One at a time, 13 crystals of space group Amm2 are calculated with HSE06 in VASP until one shows an effective electron mass of 0.326 mₑ, within 0.020 mₑ.

The minimum direct gap of each candidate is known from earlier calculations and is listed below.

| candidate | minimum direct gap (eV) |
|---|---|
| Li8TiSnO8 | 5.285 |
| Li8SnPbO8 | 3.579 |
| Li8GeSnO8 | 5.118 |
| Li8ZrSnO8 | 5.083 |
| Al3InP4 | 2.186 |
| HfCd2Cu4SnS8 | 1.709 |
| Li8SiSnO8 | 5.302 |
| ZnCd3TeSe2S | 0.909 |
| BaTiO3 | 4.382 |
| Mg3ZnTeSe2S | 1.842 |
| VTlF8 | 4.191 |
| B8SbAsP6 | 1.839 |
| Al3BP4 | 1.796 |

For crystals of space group Amm2, earlier results indicate that the effective electron mass is mostly larger where the minimum direct gap is larger. The search uses this as a guide.

1. To begin with, Li8GeSnO8 is calculated and yields 0.587 mₑ.
2. Too high a result calls for a smaller minimum direct gap, and Li8SnPbO8, with 3.579 eV, gives 0.583 mₑ.
3. With the result above the target, HfCd2Cu4SnS8 is chosen for its smaller minimum direct gap of 1.709 eV. It gives 0.233 mₑ.
4. By a linear estimate from the last two results, the target corresponds to a minimum direct gap of about 2.206 eV. The closest remaining candidate, Al3InP4 at 2.186 eV, gives 0.322 mₑ.

The crystal thus meets the target within the tolerance, and the search ended.